The question is which pressure brings the mean nearest-neighbour distance of MoTeO6 (P4/mmm) to 1.8473 Å, with a tolerance of 0.0030 Å. It is answered with PBE calculations in GPAW. No runs can be made at settings other than 0, 5, 10 and 20 GPa.

The search begins at 10 GPa, which gives 1.8696 Å. The value so far is too high. Since pressure usually brings the atoms closer together, the next setting is 20 GPa, which gives 1.8464 Å. This meets the target within the tolerance. The search ends after two runs.